We want to find, among 11 crystals of three elements, a crystal with a minimum direct gap of 0.642 eV, allowing 0.100 eV either way. The minimum direct gap is calculated one candidate after another with PBEsol in GPAW. The crystal structures used here had been relaxed beforehand with another method, r2SCAN. For each candidate we already know the mean atomic mass, as shown in the following table.

```
candidate  structure  mean atomic mass (u)
InTlTe2       I4/mcm                   144
LiScS2          P3m1                    29
Pb10SeS9        C2/m                   122
Al5InN6           Cm                    28
NaReO4        I4_1/a                    46
Ga5As4P           Cm                    68
WGeO5           I4mm                    48
BiSeI           Pnma                   138
CaCN2           R-3m                    20
PbSO3         P2_1/m                    57
AlAgO2      P6_3/mmc                    42
```

For crystals of three elements, earlier results indicate that mean atomic mass and minimum direct gap mostly run against each other. A higher mean atomic mass tends to mean a smaller value of minimum direct gap, and we let this steer the search. For Al5InN6, our first candidate, the result is 2.656 eV. This is too high, so we turn to a crystal with a higher mean atomic mass: Pb10SeS9, whose mean atomic mass is 122 u. It gives 0.360 eV. This is too low, so we turn to a crystal with a lower mean atomic mass: Ga5As4P, whose mean atomic mass is 68 u. It gives 0.699 eV. The result meets the condition, so this is the crystal sought, found after three runs.